### AlAgS2 (P6_3/mmc): band gap controlled by biaxial strain in the (0001) plane

We look for the biaxial strain in the (0001) plane that brings the band gap of AlAgS2 (P6_3/mmc) to 1.75 eV, within 0.01 eV, using PBEsol calculations in the unnamed code. The accessible settings are limited to 0, +1, +2 and +3 %.

A first run at 0 % yields 1.55 eV. Since the first run sat at one end of the range and came out too low, only the settings on the opposite side are left. +2 % is next and gives 1.69 eV.

The last two runs give a linear estimate of about +2.9 %. At +3 %, the nearest available setting, the result is 1.75 eV. This matches the target of 1.75 eV within the tolerance, so the search ends after three runs.